Our task concerns LaLuAl2O6 (P4/mmm). We look for the pressure at which its density is 7.41 g/cm³, within 0.01 g/cm³. The calculations use PBE and run in VASP. Only the following settings can be chosen for a run: 0, 2, 4 and 6 GPa.

First we try 0 GPa. We obtain 7.34 g/cm³. The current value is too low. Here the physics helps, since pressure raises the density. The next setting is therefore 4 GPa. It gives 7.48 g/cm³. A linear estimate from the last two runs points to about 2.0 GPa. We cannot use that exact value. The closest setting is 2 GPa, and it gives 7.41 g/cm³. This is within the tolerance. So the search stops here.